For Si3Ge (P-4m2), the lattice parameter a depends on the pressure. The aim is a lattice parameter a of 3.84 Å, within 0.01 Å. We calculate it with PET-MAD-S 1.6 in UPET 0.3.1. Calculations are available only at the following settings: 0, 1.5, 3 and 6 GPa.

At 0 GPa, the starting point, the value is 3.89 Å.

The current value is too high. We recall that pressure usually shortens the lattice parameters. This points to 1.5 GPa as the next setting, and the calculation gives 3.86 Å.

Drawing a straight line through the last two points, we expect the target near 2.5 GPa. The run at 3 GPa, the nearest setting, gives 3.84 Å.

The target of 3.84 Å is thus met. The search required three runs.